Using r2SCAN in the unnamed plane-wave code, I went through 12 crystals that contain aluminium one at a time to find one with an electronic permittivity of 3.15, allowing 0.20.

For each candidate, the minimum direct gap from earlier calculations is shown in the table.

```
candidate     structure  minimum direct gap (eV)
GaAlN2             R-3m                    3.582
AlInAsP            Pmm2                    1.569
AlAgS2            I-42d                    2.521
AlP         zinc blende                    3.908
Al3BN4           Cmc2_1                    4.569
GaAl3N4           P-43m                    4.007
Al2Ga2SiO8         C2/m                    4.462
Al2TeSe4           I4/m                    2.086
Al3GaO6             R-3                    5.807
Al5AsN4             I-4                    2.384
AlGaBN3            P3m1                    3.815
YSc3AlN5            R3m                    1.501
```

Earlier results for crystals that contain aluminium showed that those with a larger minimum direct gap mostly had a lower electronic permittivity, so I used that to guide the choice.

1. My first pick was Al5AsN4, with a result of 5.56.
2. That was too high, so I took a crystal with a larger minimum direct gap next: GaAl3N4, with a minimum direct gap of 4.007 eV. It gave 4.53.
3. Since the value was too high, I went for Al2Ga2SiO8, with a larger minimum direct gap of 4.462 eV. It came out at 3.17.

The result was within the tolerance, so the search among the crystals ended here after three runs.